Which strain along [001] under uniaxial stress gives Mg2Zn3O5 (I-4m2) a uniaxial stress of 0.62 GPa, within 0.06 GPa, is the question here, and calculations with rigid-ion Morse in LAMMPS settle it. Runs are available at -1.5, -0.75, +0.75 and +1.5 % and at no other settings.

A first run at −1.5 % returns −0.52 GPa.

The value so far is too low. Since more stretching needs more tensile stress, the search moves to +0.75 %, which gives 0.31 GPa.

The linear estimate from the last two runs points to about +1.59 %. We run the nearest available setting, +1.5 %, and obtain 0.66 GPa.

This is within the tolerance of the target value, so the search ends.

For reference, the table below gives the full sequence of runs described so far.

| strain (%) | uniaxial stress (GPa) |
|---|---|
| −1.5 | −0.52 |
| 0.75 | 0.31 |
| 1.5 | 0.66 |